Reaching a target maximum atomic spin moment for V2MnFeO7 (C2) by adjusting the biaxial strain in the (001) plane

The target is a maximum atomic spin moment of 3.87 μB for V2MnFeO7 (C2). A deviation of up to 0.01 μB is acceptable. We change the biaxial strain in the (001) plane and calculate with PBE in the unnamed code. Only the following settings can be chosen for a run: 0, +1.2, +2.4 and +3.6 %.

First we try 0 %. We obtain 3.84 μB. A result that is too low at the outermost setting leaves only one direction open. The subsequent run therefore used +2.4 %, for which the value was 3.92 μB.

A straight line through the two latest points crosses the target at roughly +0.9 %. So we go to +1.2 %, the nearest setting. This gives 3.87 μB. The result is close enough to the target of 3.87 μB. We can stop the search now.